Using r2SCAN in VASP, we look for the biaxial strain in the (0001) plane at which the volume per atom of GeTe (R3m) comes to 27.49 Å³, with a tolerance of 0.05 Å³. The calculations are possible at -2, -1, 0, +1 and +2 % and at no other setting.

The first run, at 0 %, gives 27.91 Å³.

So far the result is too high. We know that stretching a crystal usually gives it more volume. This points to −1 %, which yields 27.70 Å³.

Drawing a straight line through the last two results, we place the target at about −2.0 %. At −2 %, the nearest setting we can use, the result is 27.51 Å³.

The search stops here, with three runs in total, because this value matches 27.49 Å³ closely enough.

Here are all the runs described above, listed from first to last:

```
strain (%)  volume per atom (Å³)
0                          27.91
−1                         27.70
−2                         27.51
```